# Finding the biaxial strain in the (10-10) plane that gives GaInBiSb (R3m) the wanted density

The question addressed here is at which biaxial strain in the (10-10) plane the density of GaInBiSb (R3m) reaches 6.279 g/cm³, within 0.020 g/cm³, and calculations with UPET at the PET-MAD-S 1.6 level are used to answer it. In practice this question can only be addressed at -1.5, 0, +1.5 and +3 %, since these are the only settings at which runs are possible.

A calculation at 0 % provides the starting value of 6.351 g/cm³. The result so far was too high, and since stretching a crystal usually lowers its density, the next run used +3 %, which gave 6.119 g/cm³. The last two results, joined by a straight line, point to a setting of about +0.9 %. The nearest one, +1.5 %, gives 6.233 g/cm³. Although the neighbouring settings 0 % and +1.5 % bracket the target of 6.279 g/cm³, neither result lies within the tolerance, so no setting meets the requirement. Of the two, +1.5 % comes closest with 6.233 g/cm³, and linear interpolation places the target at about +0.9 %.